Goal: a mean nearest-neighbour distance of 2.6094 Å for ZnTe (zinc blende), within 0.0010 Å, by tuning the strain along [111] under uniaxial stress. Calculations: PBEsol in the unnamed code. For this, I am restricted to runs at -1.6, -0.8, 0, +0.8 and +1.6 %.

At -0.8 % the result is 2.6177 Å.

The current value is too high, and stretching a crystal usually moves its atoms apart. That points me to -1.6 %, which came out at 2.6093 Å.

This is within tolerance, so the search ends after two runs.